### Screening crystals of space group Cmmm for one particular longitudinal speed of sound

The task is to find, among 11 crystals of space group Cmmm, one with a longitudinal speed of sound of 3.0 km/s, give or take 0.2 km/s. Each candidate is calculated in turn with MACE-MPA-0 in MACE 0.3.16.

The mean atomic mass of each candidate is known in advance, as the table shows:

| candidate | mean atomic mass (u) |
|---|---|
| MnFe4Co3 | 56.89 |
| CrIn2TeO8 | 44.77 |
| ZrHfCo4Si4 | 61.78 |
| NbAl6Mo | 43.84 |
| Co2NiRu | 69.41 |
| NaLiTa2Se6 | 86.57 |
| LaBi2 | 185.62 |
| Sn8Pb2Te8SeS | 124.80 |
| TiAl2W | 71.42 |
| Mg5ZnO6 | 23.57 |
| Co3Cu | 60.09 |

The choice of candidates draws on a trend seen in crystals of space group Cmmm. There, a higher mean atomic mass mostly goes with a lower longitudinal speed of sound.

First up is CrIn2TeO8, with a result of 6.3 km/s.

This is above the target. A candidate with a higher mean atomic mass should help, and Sn8Pb2Te8SeS has one, at 124.80 u. Its result is 3.1 km/s.

That makes this crystal the answer. It took two runs to find it.